### Setting the work function of ScCu2IN2 (P-6m2) by adjusting the thickness of a film with (11-20) faces

At what thickness of a film with (11-20) faces does ScCu2IN2 (P-6m2) reach a work function of 4.521 eV, to within 0.010 eV? Calculations with PBEsol in VASP answer this. The runs are restricted to 4.8, 6.5, 8.1 and 9.7 Å. No other settings can be used.

A first calculation at 9.7 Å yields 4.383 eV. The first setting tried sits at the edge of the range, and the result was too low. Only settings on one side are left to try. 6.5 Å comes next and yields 4.528 eV. That is close enough to the target of 4.521 eV, and the search stops after two runs.